There are 11 candidates, all of them crystals that contain niobium. We want one with a formation energy of -1.82 eV/atom, accurate to 0.10 eV/atom. The calculations use WC, run in SIESTA 5.4.2. Each candidate's mean atomic mass is given below. These values are known before the search begins.

```
candidate           mean atomic mass (u)
NbPb2SbO6 (P4/mmm)                  72.5
Zr3Nb5Si8 (Pm)                      60.2
NbSeO (Cmmm)                        62.6
BaCaNb2O6 (P4/mmm)                  45.9
Zr2TiNb2N5 (R-3m)                   48.6
NbW3 (Cmmm)                        161.1
NbWMo2 (P2/m)                      117.2
ScNbO4 (P2/c)                       33.6
TaNbAg2O6 (R-3)                     58.6
Sr2NbBiO6 (P4/mmm)                  57.3
Ta2NbC3 (Ima2)                      81.8
```

Among crystals that contain niobium, a higher mean atomic mass mostly goes with a higher formation energy. This is known from earlier results. It helps us choose the next candidate. A first calculation for NbWMo2 yields a formation energy of -0.07 eV/atom. We are above the target. We therefore move to a lower mean atomic mass. The candidate Zr3Nb5Si8 has 60.2 u and gives -0.76 eV/atom. The last result lies above the target. We pick ScNbO4, since its mean atomic mass of 33.6 u is lower. Its result is -3.22 eV/atom. From the last two points, a straight line predicts a mean atomic mass of roughly 48.7 u. The nearest remaining crystal is Zr2TiNb2N5, with 48.6 u. It yields -1.87 eV/atom. This lies within the tolerance. The search therefore stops at this crystal.